**Tuning the maximum zone-centre phonon frequency without LO shift of Si4Ge3Sn (Pmm2) through the biaxial strain in the (010) plane**

The aim is to find the biaxial strain in the (010) plane at which Si4Ge3Sn (Pmm2) has a maximum zone-centre phonon frequency without LO shift of 391 cm⁻¹, to within 1 cm⁻¹. Each run uses r2SCAN in VASP. Only the settings 0, +1.5, +3 and +4.5 % can be computed.

At +1.5 %, the starting point, the result is 397 cm⁻¹.

Since the value is too high and one run cannot indicate the direction, +3 % is tried next and gives 391 cm⁻¹.

This meets the tolerance. The search is complete.